This search aimed to find, among 15 crystals of space group Cm, one whose minimum direct gap came within 0.100 eV of 1.378 eV. Each candidate was calculated in turn with PBE using GPAW 26.7.0. These calculations were based on structures that had earlier been relaxed with PBEsol. The table below gives the mean atomic mass of every candidate, which was known beforehand.

| candidate | mean atomic mass (u) |
|---|---|
| Al3Ga2As3P2 | 50.71 |
| ScGa2In3N6 | 51.08 |
| Sc3AlO6 | 25.78 |
| AlIn3As4 | 83.89 |
| BaSrTi2O6 | 41.67 |
| GaInP2 | 61.62 |
| Ga7SbAs2P4 | 63.11 |
| ScAl3N4 | 22.74 |
| YInN2 | 57.94 |
| AlGa4InAs2P4 | 57.87 |
| Si3SnC4 | 31.38 |
| ScAl2GaN4 | 28.08 |
| Ga5SbAs2P2 | 68.22 |
| Sc2AlBiO6 | 42.19 |
| YAlGaN3 | 37.94 |

Earlier results for crystals of space group Cm showed that those with a higher mean atomic mass mostly had a smaller minimum direct gap, and this guided the choice of candidates.

The search began with ScAl2GaN4, which gave 3.341 eV. To bring the value down, the search moved to a higher mean atomic mass: YInN2, with 57.94 u, gave 1.388 eV. This crystal met the target within the tolerance, which concluded the search after two runs.